The aim is to identify, among 11 crystals that contain zinc, one whose volume per atom equals 23.811 Å³ within 0.800 Å³. Each candidate is calculated separately in VASP 6.6.1 using r2SCAN. The table below gives the known mean atomic mass for every candidate.

```
candidate,mean atomic mass (u)
KZnBi (P4/nmm),104
ZnCd4HgTe3Se3 (Cm),111
Zn3Al5 (P2/m),41
ZnAgP (half-Heusler),68
Zn2CdO3 (P3m1),49
MgZnO2 (Pmc2_1),30
Mg2ZnCd3O6 (P2/m),46
MgZn4S5 (R3m),45
Zn4Se3S (Cc),66
ZnGe3O7 (C2),36
Zn5Ni4Ag (P4/mmm),67
```

Earlier results for crystals that contain zinc show that those with a higher mean atomic mass mostly have a larger volume per atom. This trend guides the choice of the next candidate.

The initial calculation, for ZnGe3O7, returns 11.105 Å³. With the value too low, ZnAgP is chosen next for its higher mean atomic mass of 68 u. The calculation returns 17.657 Å³. A linear estimate from the two most recent results places the target near a mean atomic mass of 98 u. The closest remaining candidate is KZnBi (104 u), which yields 30.695 Å³. After three runs, the search is closed without a result. The rule used to select candidates, taken together with the values already computed, places the required mean atomic mass between 68 u and 104 u. No untried candidate lies in this range. Of the crystals examined, ZnAgP came nearest, with 17.657 Å³.